Selecting from films that contain aluminium by electron affinity

Calculations with PBEsol+D3 in SIESTA are run on 9 films that contain aluminium in turn. The aim is an electron affinity of 5.040 eV. The tolerance is 0.060 eV. PBE was used for an earlier relaxation of the crystal structures. Earlier calculations provide the starting data. The table lists the band gap for each candidate.

```
candidate         crystal structure    film  band gap (eV)
AlGa5N6(10-10)                 P31m  14.4 Å          1.988
GaAlSb2(11-20)                  R3m   8.8 Å          0.744
Al2InSb3(11-20)                P3m1   9.0 Å          0.849
AlIn2As2P(11-20)               P3m1   6.3 Å          0.549
AlAs(110)               zinc blende   6.1 Å          0.264
AlN(110)                zinc blende   6.2 Å          2.465
AlInAsP(11-20)                  R3m   4.1 Å          1.968
AlGaO3(11-20)                   R3c   4.9 Å          1.877
AlSb(110)               zinc blende  11.0 Å          0.528
```

Among films that contain aluminium, a larger band gap mostly goes with a smaller electron affinity. The search uses this to choose the next candidate.

Candidate one is AlInAsP(11-20). It yields 3.530 eV. This result is too low. The next candidate therefore has a smaller band gap. It is AlAs(110), with a band gap of 0.264 eV. Its result is 5.023 eV. This crystal is the one that was looked for. The search ends here.